# Tuning the density of Cs2Al2SO3 (R-3m) by biaxial strain in the (0001) plane

This section asks which biaxial strain in the (0001) plane gives Cs2Al2SO3 (R-3m) a density of 3.903 g/cm³, within 0.008 g/cm³, and answers it with PBE calculations in VASP 6.6.1. Calculations can be done at -0.75, 0, +0.75 and +1.5 % and at no other setting.

A first calculation at 0 % yields 3.961 g/cm³. It is known that stretching a crystal usually lowers its density. With the current value too high, the search continues at +1.5 %, which yields 3.876 g/cm³. The last two runs, joined by a straight line, point to about +1.02 %. At +0.75 %, the nearest setting available, the result is 3.917 g/cm³. The neighbouring settings +0.75 % and +1.5 % give results on either side of 3.903 g/cm³, but neither lies within the tolerance. The closer of the two is +0.75 %, with 3.917 g/cm³. A straight line between the two results reaches 3.903 g/cm³ at about +1.01 %.